From 11 crystals of space group P4/mmm, a crystal with an effective electron mass of 0.16 mₑ, within 0.02 mₑ, was sought. Each candidate was calculated individually with PBE in SIESTA. All crystal structures had been relaxed with r2SCAN before these calculations.

Values of the minimum direct gap from earlier calculations are given for all candidates in the table that follows.

\begin{tabular}{lr}
\hline
candidate & minimum direct gap (eV) \\
\hline
Cs2ZnPbBr6 & 2.0 \\
BaHfSO2 & 2.4 \\
Ba2SrTi3O9 & 2.0 \\
KHf2BiO6 & 2.8 \\
Mg2ScNbO6 & 1.7 \\
Ba4CaSn5O15 & 1.3 \\
HfSnSO2 & 0.7 \\
Ba2HfTiO6 & 2.4 \\
Cs2CdPbBr6 & 2.1 \\
KLaHf2O6 & 3.7 \\
SrCaTi2O6 & 2.1 \\
\hline
\end{tabular}

Among crystals of space group P4/mmm, earlier results showed that the effective electron mass was mostly larger where the minimum direct gap was larger, and candidates were chosen accordingly.

The initial candidate, SrCaTi2O6, gave an effective electron mass of 0.54 mₑ. The value was above the target. A crystal with a smaller minimum direct gap, HfSnSO2 at 0.7 eV, was calculated next and yielded 0.13 mₑ. The next candidate, Ba4CaSn5O15, was chosen for its larger minimum direct gap of 1.3 eV, because the previous value was too low. It gave 0.15 mₑ. This crystal was therefore the one sought, and the search ended.